The target is a strain normal to the plane of −0.56 % for Na2AgBi3S6 (C2/m), within 0.10 %. I varied the biaxial strain in the (001) plane and calculated each setting with PBE in the unnamed code. The runs are limited to -1, -0.5, +0.5 and +1 %.

At +1 %, the first result is −1.14 %.

The current value is too low. The relevant fact here is that a crystal that is stretched in a plane usually gets thinner across it. Following it, the next setting is +0.5 %. That run gives −0.56 %.

That is close enough to the target of −0.56 %, and I stopped there.